The question here is which of 11 crystals that contain tantalum has a density of 10.1 g/cm³, within 0.2 g/cm³. The density is calculated with PBEsol in CP2K 2026.2, one candidate at a time. We already know the mean atomic mass of every candidate, as the table below shows.

```
candidate         mean atomic mass (u)
LaTaPb2O6 (R3)                    83.0
TaCu3Se4 (P-43m)                  85.9
NaLiTa2S6 (Cmmm)                  58.4
TaGe2 (P6_222)                   108.7
TaNbO4 (Cmmm)                     56.3
LaYTaNbO8 (C2)                    52.5
HfTa3O8 (C2/m)                    70.8
TaNbMo2C2 (P3m1)                  81.6
LaTaO4 (I-4m2)                    64.0
TaCo6W (Fm-3m)                    89.8
KLiTaNbO6 (C2)                    41.6
```

In earlier results for crystals that contain tantalum, the mean atomic mass and the density mostly rise together, those with a higher mean atomic mass having a higher density. We follow this trend in choosing.

A first calculation for TaNbO4 yields a density of 8.0 g/cm³. The result is too low. Following the rule of thumb, we pick HfTa3O8, which has a higher mean atomic mass of 70.8 u, and obtain 10.0 g/cm³. It matches the target of 10.1 g/cm³, and the search stops with this crystal.